# Screening crystals that contain bismuth for a target mean nearest-neighbour distance

Among 12 crystals that contain bismuth, the aim is to find a crystal with a mean nearest-neighbour distance of 2.11 Å, within 0.03 Å. Each candidate is calculated in turn, using PBEsol in VASP.

Each candidate's mean atomic mass is already known and serves as a guide. The values are listed below.

```
candidate              mean atomic mass (u)
Ca2BiSbO6 (C2/m)                       50.7
Li2TaBiO6 (R3)                         50.0
InCu2Pd2SnBi2 (P3m1)                  123.9
Al4Bi2SbAs (P-42m)                     90.3
Cs3Bi2Cl9 (P321)                       81.1
AuBi3 (Fm-3m)                         206.0
NaLi5Bi2 (P3m1)                        59.5
Mn2NiCuBiSb (P-4m2)                    93.8
Cu5AuSn4Bi2 (Cm)                      117.3
ScFeBi2O6 (P4/mmm)                     61.5
NaBiPI (R3m)                           97.5
CePdBi (half-Heusler)                 151.8
```

Since, among crystals that contain bismuth, the mean nearest-neighbour distance has mostly been larger where the mean atomic mass is higher, the workflow takes this into account when choosing the next candidate. The first calculation, for Cu5AuSn4Bi2, yields 2.63 Å. This is too high, so the next candidate should have a lower mean atomic mass. The choice is NaLi5Bi2, whose mean atomic mass is 59.5 u, and it gives 2.82 Å. Against the rule of thumb, the result for NaLi5Bi2 lies further from the target than before, so the mean atomic mass does not account for everything. The search proceeds. With the last result too high, Li2TaBiO6 is chosen next for its lower mean atomic mass of 50.0 u. Its calculation gives 1.98 Å. From the last two points, a linear estimate suggests a mean atomic mass of roughly 51.5 u. The candidate nearest to this is Ca2BiSbO6, with 50.7 u, and its result is 2.10 Å. This crystal satisfies the target within the tolerance, which ends the search after four runs.